Among 15 crystals that contain molybdenum, we look for one with a mean nearest-neighbour distance of 2.0746 Å, within 0.0300 Å. Each candidate is calculated in turn, using r2SCAN in VASP.

The candidates and their known mean atomic masses are as follows.

```json
[
  {"candidate": "HfMo", "structure": "CsCl type", "mean atomic mass (u)": 137.2},
  {"candidate": "TaMo2", "structure": "Fmmm", "mean atomic mass (u)": 124.3},
  {"candidate": "TiMoC", "structure": "I-4m2", "mean atomic mass (u)": 51.9},
  {"candidate": "TiMoSi4", "structure": "P2_1/m", "mean atomic mass (u)": 42.7},
  {"candidate": "AlW2Mo", "structure": "Imm2", "mean atomic mass (u)": 122.7},
  {"candidate": "Ta2Nb2WMoP6", "structure": "Amm2", "mean atomic mass (u)": 84.4},
  {"candidate": "TaNb5Al4Mo6", "structure": "C2", "mean atomic mass (u)": 83.1},
  {"candidate": "AlAgMo2O8", "structure": "P2/c", "mean atomic mass (u)": 37.9},
  {"candidate": "Ti5MoC6", "structure": "C2/m", "mean atomic mass (u)": 33.9},
  {"candidate": "CoPtMo2", "structure": "P3m1", "mean atomic mass (u)": 111.5},
  {"candidate": "WMoO5", "structure": "I4mm", "mean atomic mass (u)": 51.4},
  {"candidate": "TaRuWMo", "structure": "F-43m", "mean atomic mass (u)": 140.5},
  {"candidate": "CoNiMoSi6", "structure": "Imm2", "mean atomic mass (u)": 42.5},
  {"candidate": "NaMoO3", "structure": "cubic perovskite", "mean atomic mass (u)": 33.4},
  {"candidate": "K2TiMoO6", "structure": "P4/mmm", "mean atomic mass (u)": 31.8}
]
```

The choice is guided by what earlier results show for crystals that contain molybdenum, namely that a higher mean atomic mass mostly comes with a larger mean nearest-neighbour distance.

1. Our first choice is TiMoSi4. Its mean nearest-neighbour distance is 2.4715 Å.
2. That is too high, so next we take a crystal with a lower mean atomic mass: K2TiMoO6, whose mean atomic mass is 31.8 u. It gives 2.0822 Å.

So this crystal is the answer, matching 2.0746 Å closely enough.